### Finding the biaxial strain in the (001) plane at which ZnIn2O4 (spinel) reaches a target volume per atom

For ZnIn2O4 (spinel), we look for the biaxial strain in the (001) plane that brings the volume per atom to 13.314 Å³, within 0.010 Å³. The runs are done with MACE-MPA-0 in MACE. Runs can only be done at -1, -0.5, 0, +0.5 and +1 %. Nothing in between is available.

A first run at 0 % gives a value of 13.217 Å³. So far the result is too low. It is known that stretching a crystal usually gives it more volume. This points to +1 % as the next setting, and it gives 13.335 Å³.

The results at 0 % and +1 % enclose the target. At +0.5 %, between them, the calculation gives 13.277 Å³. Between the neighbouring settings +0.5 % and +1 % the result passes 13.314 Å³, yet neither lands within the tolerance. +1 % is nearer, at 13.335 Å³. By straight-line interpolation, the target would be reached at about +0.82 %.